### Which strain along [1-100] under uniaxial stress gives the wanted volume per atom for Y2PN (R-3m)

The volume per atom of Y2PN (R-3m) should come to 17.76 Å³, within 0.01 Å³. The question is which strain along [1-100] under uniaxial stress achieves this. Runs with PET-OMAD-S in UPET are used to find out. The search is limited to -1.6, -0.8, 0, +0.8 and +1.6 %. Runs cannot be made at any other setting.

The opening run uses 0 %. It yields 17.83 Å³.
The value so far is too high. It is known that stretching a crystal usually gives it more volume. The next setting is therefore −1.6 %. It gives 17.70 Å³.
The last two runs define a straight line. It meets the target near −0.86 %. The run is made at −0.8 %, the nearest setting, and gives 17.76 Å³.
This lies within the tolerance. The search took three runs.